To settle which pressure yields a mean nearest-neighbour distance of 2.3539 Å for Se (C2/m), within 0.0070 Å, a series of rVV10 calculations was run in VASP. Because runs can only be performed at 0, 1, 2, 3 and 4 GPa, the question comes down to choosing among these settings.

Starting at 0 GPa, the calculation returns 2.3267 Å.

The search began at the edge of the range, where the result turned out too low. That narrowed the options to settings on one side only, and the following run, with 2 GPa, gives 2.3760 Å.

A linear estimate from the last two runs points to roughly 1.1 GPa, so the next run uses the nearest available setting, 1 GPa, and yields 2.3580 Å.

The result sits close enough to the target to count as a hit, and the search finishes after three runs.